The aim here is to find the pressure that gives Mn (Fmmm) a maximum atomic spin moment of 1.330 μB, within 0.020 μB. All runs use PBE, in Quantum ESPRESSO 7.5. The calculations cover only the settings 0, 5, 10, 15 and 20 GPa.

The first setting is 10 GPa. It gives 1.207 μB.
This lies below the target. To find the direction, a second run is made at 0 GPa. The result is 1.449 μB.
A straight line through the last two runs reaches the target at about 4.9 GPa. The nearest setting available is 5 GPa. It gives 1.326 μB.
This meets the target of 1.330 μB within the tolerance. The search is complete.